Which of 12 crystals of three elements has a bulk modulus of 207 GPa, within 7 GPa? We calculated the bulk modulus with PBEsol in GPAW, one candidate at a time.

We list below the mean nearest-neighbour distance of each candidate. The values come from earlier calculations.

| candidate | structure | mean nearest-neighbour distance (Å) |
|---|---|---|
| NaLiCl2 | P4/mmm | 2.6827 |
| HgCdSe2 | P3m1 | 2.6419 |
| AlBO3 | R-3c | 1.4925 |
| ZrHfO4 | I-4m2 | 2.0607 |
| ScIn3O6 | R3 | 2.1010 |
| TiTaAl2 | P4/mmm | 2.8033 |
| ScAgS2 | R-3m | 2.6150 |
| Cr2WSi6 | C222 | 2.4670 |
| CdGeO3 | R-3c | 1.9724 |
| GeSnPb2 | P-4m2 | 2.7906 |
| LiAl2Ir | Heusler | 2.6008 |
| Al3CuAg | P3m1 | 2.5062 |

We guided the choice by a trend seen in earlier results for crystals of three elements. Those with a larger mean nearest-neighbour distance mostly show a lower bulk modulus.

1. We began with NaLiCl2, which gives 31 GPa.
2. To raise the result, we chose AlBO3, whose mean nearest-neighbour distance is smaller (1.4925 Å). This gives 218 GPa.
3. The result exceeds the target. CdGeO3, with its larger mean nearest-neighbour distance of 1.9724 Å, gives 206 GPa.

Its value matches 207 GPa within the tolerance, so this crystal is the one we looked for.